Finding the share of Ta replaced by Nb at which TaN (WC type) reaches a target lattice parameter a

For TaN (WC type), we look for the share of Ta replaced by Nb that brings the lattice parameter a to 2.9455 Å, within 0.0010 Å. The runs are done with AM05 in VASP 6.6.1. Runs can only be done at 0, 33.3, 66.7 and 100 %. Nothing in between is available.

The search begins at 33.3 %, with a result of 2.9294 Å. The first value lies below the target. Which way to move is not yet known, so a second run follows at 100 %, with 2.9460 Å. This lies within the tolerance, and the search ends.